Among 12 crystals that contain sulfur, I search for a density of states near the Fermi level of 0.177 states/eV per atom within 0.020 states/eV per atom, using PW91 in FLEUR for one candidate after another. Before these calculations, the structures were relaxed with PBE+D3(BJ). The table gives the known mean atomic mass of each candidate.

| candidate | structure | mean atomic mass (u) |
|---|---|---|
| ReWS4 | P-6m2 | 83 |
| TiSnSe2S2 | P2/m | 65 |
| ReMoSeS3 | P3m1 | 76 |
| TaMoS4 | Pm | 68 |
| Re2SeS3 | P3m1 | 91 |
| ReSnS4 | P-6m2 | 72 |
| ReSeS | P-6m2 | 99 |
| TiS2 | CdI2 type | 37 |
| TaSeS | P-6m2 | 97 |
| NbMoSeS3 | P3m1 | 61 |
| NbSnSeS3 | P3m1 | 64 |
| VSnSeS3 | P3m1 | 57 |

Earlier results for crystals that contain sulfur show that those with a higher mean atomic mass mostly have a higher density of states near the Fermi level. I used this to choose among the candidates. I start with VSnSeS3, whose density of states near the Fermi level comes out at 0.444 states/eV per atom. Too high, so next comes TiS2 with a lower mean atomic mass of 37 u, giving 0.177 states/eV per atom. So this crystal is the one I was looking for, found after two runs.